## Finding the share of N replaced by As that gives InN (zinc blende) a chosen mean nearest-neighbour distance

This search looks for the share of N replaced by As at which the mean nearest-neighbour distance of InN (zinc blende) equals 2.1797 Å, to within 0.0200 Å. All runs are done with r2SCAN in VASP. The search is limited to the settings 0, 25, 50, 75 and 100 %, since runs are possible there and nowhere else.

Starting at 25 %, the calculation gives 2.2585 Å.
Too high so far. To learn the direction, a second run is made at 75 %, giving 2.3963 Å.
The value moved in the wrong direction. A run on the opposite side, at 0 %, gives 2.1669 Å.
This result is close enough to the target, so no further run is needed.
By interpolation, the setting for exactly 2.1797 Å is about 3.5 %.